## Dependence of the shear modulus of ScSe (rock salt) on share of Sc replaced by Pb

The aim is the share of Sc replaced by Pb giving ScSe (rock salt) a shear modulus of 30.7 GPa, within 1.0 GPa, found by PET-OMAD-S calculations in UPET 0.3.1. The runs are restricted to 0, 25, 75 and 100 %.

Run one, at 0 %, gives 41.8 GPa.

A value above the target at the outermost setting leaves settings on one side only. The next, 25 %, yields 30.5 GPa. The result matches the target of 30.7 GPa within the tolerance, so the search ends after two runs.